For BeSe (zinc blende), we want a bulk modulus of 78.16 GPa (within 0.40 GPa) and ask which strain along [110] under uniaxial stress gives it. Calculations with PBEsol in Quantum ESPRESSO 7.5 were used to find out. The runs were limited to -2.4, -1.2, 0, +1.2 and +2.4 %, so no other settings were available to us.

We started at 0 % and got 80.06 GPa.

This is too high, and one run cannot tell us which way to go, so we tried -2.4 % next. It gives 84.45 GPa.

Following a straight line through the two latest points, the target should be at roughly +1.0 %. At +1.2 %, the closest setting available, we get 77.95 GPa.

This meets the target of 78.16 GPa within the tolerance, which ends the search.